At which biaxial strain in the (110) plane does ZrHfTi2O8 (P-4m2) attain a minimum direct gap of 3.83 eV, to within 0.01 eV? This was determined from HSEsol calculations performed with VASP 6.6.1. The structures entering these calculations had been optimized with PBEsol. Calculations are available only at the following settings: -2.4, -1.6, -0.8 and 0 %.

The first run, at 0 %, gives 3.87 eV.

The first run used the extreme setting and returned a value that was too high. This left settings on a single side of it, of which -1.6 % was tried next. The result was 3.78 eV.

Drawing a straight line through the two most recent runs gives an estimate of about -0.71 %. The nearest setting available is -0.8 %, which yields 3.83 eV.

The result is within the tolerance, so no further runs were required.